Here the goal is a formation energy of -1.1380 eV/atom, to within 0.1000 eV/atom, and the candidates are 14 crystals of space group C2/c. Using SevenNet-l3i5 in SevenNet, we calculate them one at a time. We can start from earlier results, which give the following values of mean nearest-neighbour distance for the candidates.

| candidate | mean nearest-neighbour distance (Å) |
|---|---|
| ScAuO3 | 2.04 |
| LuTiSi2O7 | 1.73 |
| Cu2Te | 2.50 |
| Zr3HfO8 | 2.08 |
| CsAlS2 | 2.63 |
| AlAuO3 | 1.96 |
| CaGe2O5 | 1.86 |
| SbPO5 | 1.66 |
| LuAlSi2O7 | 1.71 |
| Ta2O5 | 1.91 |
| CaSn2O5 | 2.03 |
| LaYSi2O7 | 1.77 |
| Ag2PbO2 | 2.15 |
| Na2PbO2 | 2.21 |

The choice is guided by a pattern seen earlier in crystals of space group C2/c. Those whose mean nearest-neighbour distance is larger mostly have a higher formation energy.

First up is CaSn2O5, and its formation energy is -1.9266 eV/atom.

That is too low, so the next pick has a larger mean nearest-neighbour distance: Na2PbO2, at 2.21 Å. It gives -1.1898 eV/atom.

That matches the target of -1.1380 eV/atom, so this crystal is the one the search was after.